At which biaxial strain in the (110) plane does the strain normal to the plane of Mn2AlCo (F-43m) reach 1.09 %, within 0.20 %? Calculations with r2SCAN in the unnamed code answer this. No setting other than -3, -1.5, +1.5 and +3 % can be run.

At +3 %, the starting value is -2.09 %. The current value is too low. A crystal that is stretched in a plane usually gets thinner across it, so -1.5 % is the next choice, and it gives 1.00 %. That matches 1.09 % within tolerance, so the search stops here, after two runs.